Finding the share of Mg replaced by Al that gives Mg (hcp) its wanted density

This search asks at which share of Mg replaced by Al Mg (hcp) reaches a density of 2.714 g/cm³, within 0.050 g/cm³. LAMMPS 22 Jul 2025 with MEAM supplies the values. The available runs use 0, 25, 50, 75 and 100 %, and nothing lies in between.

Starting at 25 %, we find 1.929 g/cm³. The value is too low, but one run cannot tell us the direction. So we try 0 % and obtain 1.742 g/cm³.

Since the value moves away from the target, the search continues on the other side at 75 % and finds 2.396 g/cm³. The last step goes the right way but not far enough, so we move on to 100 %. It gives 2.690 g/cm³. This meets the target of 2.714 g/cm³ within the tolerance, after four runs in total.

The following table collects all the runs from this section in the order of calculation.

| share replaced (%) | density (g/cm³) |
|---|---|
| 25 | 1.929 |
| 0 | 1.742 |
| 75 | 2.396 |
| 100 | 2.690 |